Using PBEsol in VASP 6.6.1, I searched for the biaxial strain in the (110) plane at which ZrO2 (I4_1/amd) has a minimum direct gap of 4.015 eV, with a tolerance of 0.010 eV. The calculations were limited to the settings -3, -2, -1 and 0 %. Any answer therefore refers to one of these values rather than to a point in between.

At 0 %, the first calculation gives 4.103 eV. The first run used the setting at one end of the available range, and the value it gave was too high. This meant that only the settings on one side of it were left to try, so the next run used −2 %, which gave 3.974 eV. The last two runs, joined by a straight line, point to about −1.4 %. At −1 %, the closest setting to that, the value is 4.043 eV. Although 4.015 eV falls between the results for the adjacent settings −2 % and −1 %, neither result is within the tolerance, so no suitable setting was found. The best available is −1 %, which gives 4.043 eV. A linear estimate between the two places the target at about −1.4 %.

All the calculations mentioned so far are collected in the table below, in chronological order.

| strain (%) | minimum direct gap (eV) |
|---|---|
| 0 | 4.103 |
| −2 | 3.974 |
| −1 | 4.043 |